Task: find the share of Ga replaced by In at which AlGa4As4P (Imm2) has a Poisson's ratio of 0.272, within 0.001. The runs use PET-OMat-S in UPET. The choice of setting is limited to 25, 50, 75 and 100 %.

The calculation at 75 % comes first. It gives 0.267. The result is too low. To find which way to go, the next run is at 25 %. It gives 0.252.

From the last two runs, a straight line puts the target at about 92 %. The nearest setting is 100 %. There we get 0.271. That is close enough. The search took three runs.